## Selecting from crystals that contain zinc by band gap

Among 10 crystals that contain zinc, one with a band gap within 0.1 eV of 2.1 eV is sought. Calculations with PBE in CP2K are run for one candidate at a time. For the crystal structures, a prior relaxation with PBEsol was used.

Below, each candidate is shown with its mean atomic mass, which is available in advance.

| candidate | mean atomic mass (u) |
|---|---|
| Zn3Pd3GeSn (Pm) | 88 |
| ZnHgSe2 (P3m1) | 106 |
| SrZnCdAs2 (P3m1) | 83 |
| Zn5CdSe3S3 (Cm) | 64 |
| ZnCdNi4O8 (I-4) | 39 |
| Zn10Te3SeS6 (P1) | 65 |
| Mg3ZnO4 (P3m1) | 25 |
| MgZn2InPt2 (Imm2) | 110 |
| TiZn2Ni2SiO8 (Imm2) | 32 |
| Zn3P2 (P4_2/nmc) | 52 |

Guided by earlier results for crystals that contain zinc, the search assumes that a higher mean atomic mass mostly means a smaller band gap.

The first candidate is ZnHgSe2, and its band gap comes out as 0.0 eV.

The result falls short of the target. Moving to a lower mean atomic mass, the next candidate is TiZn2Ni2SiO8 (32 u), which gives 1.3 eV.

That is too low, so a crystal with a lower mean atomic mass comes next: Mg3ZnO4, with 25 u. It gives 2.1 eV.

This is the crystal that was looked for, so the search ends here.